Calculations with PBEsol, run in VASP 6.6.1, are made one candidate at a time to find which of 10 films that contain gadolinium reaches a maximum atomic spin moment of 6.76 μB, within 0.01 μB.

Below, the mean nearest-neighbour distance of each candidate is given as found in earlier calculations.

| candidate | crystal structure | film | mean nearest-neighbour distance (Å) |
|---|---|---|---|
| Gd2BiO2(101) | I4/mmm | 3.7 Å | 2.36 |
| GdN(001) | rock salt | 14.8 Å | 2.38 |
| GdAl3Cu(100) | I4mm | 6.2 Å | 2.55 |
| GdY2N3(11-20) | P-3m1 | 6.9 Å | 2.22 |
| GdZn(110) | CsCl type | 5.0 Å | 2.96 |
| GdZnSi(11-20) | P-6m2 | 10.2 Å | 2.58 |
| GdFe2Ge2(100) | I4/mmm | 4.0 Å | 2.43 |
| GdC2(110) | I4/mmm | 7.8 Å | 1.69 |
| GdP(001) | rock salt | 14.1 Å | 2.80 |
| GdNiSi(100) | P4/nmm | 10.1 Å | 2.46 |

Among films that contain gadolinium, a larger mean nearest-neighbour distance mostly goes with a larger maximum atomic spin moment, according to earlier results. The search uses this to choose the next candidate. The search begins with GdY2N3(11-20). Its maximum atomic spin moment is 6.78 μB. Since the value is too high, we turn to GdC2(110), with a smaller mean nearest-neighbour distance of 1.69 Å. The result is 6.76 μB. This is the crystal that was sought, and no further candidates need to be checked.